Aim: find the biaxial strain in its plane at which WSe2 (single layer) has a band gap of 2.08 eV, within 0.01 eV. Method: HSE06@PBE, run in GPAW. The structures had been relaxed beforehand with PBE. The available settings are -1, 0, +1 and +2 %, and no others.

The search begins at +2 %, which gives 1.78 eV.

The first run used the setting at one end of the range, and its value was too low. Only settings on one side remain, so 0 % is next. It gives 2.06 eV.

Closer, but not there yet. Going on to -1 % gives 2.08 eV.

The result is within the tolerance. The search is complete after three runs.